Screening of crystals that contain bismuth for a target Fermi velocity

Calculations with WC in Quantum ESPRESSO are made, candidate by candidate, to find which of 9 crystals that contain bismuth reaches a Fermi velocity of 5.927 ×10⁵ m/s within 0.100 ×10⁵ m/s. Structural relaxation had been carried out separately, with PBE, prior to these calculations. The mean atomic mass is already known for each candidate and is listed below.

```
candidate           mean atomic mass (u)
PdBi (NiAs type)                     158
PtBi (NiAs type)                     202
HfPdBi (I4mm)                        165
BiSb (NiAs type)                     165
AuBiO2 (P4mm)                        109
BiTe (R-3m)                          168
BiSb (zinc blende)                   165
BaHfBiAs (R3m)                       150
BaHfBiSb (R3m)                       162
```

Among crystals that contain bismuth, a higher mean atomic mass has mostly gone with a higher Fermi velocity in earlier results. The choice of candidate is guided by this.

The Fermi velocity of BiTe, taken first, comes out as 11.270 ×10⁵ m/s. As the last value lies above the target, AuBiO2, with a lower mean atomic mass of 109 u, follows. It yields 2.345 ×10⁵ m/s. A higher mean atomic mass is sought because the last value is too low. The candidate BaHfBiAs (150 u) is taken and gives 5.486 ×10⁵ m/s. A straight-line estimate through the last two results gives a mean atomic mass of about 156 u. The nearest remaining candidate, PdBi at 158 u, yields 8.207 ×10⁵ m/s. In total, four runs were made. According to the results and the rule of the search, the mean atomic mass of the wanted crystal should lie between 150 u and 158 u. Since no untried candidate has a value in that range, the search is stopped. The nearest result was that of BaHfBiAs, 5.486 ×10⁵ m/s.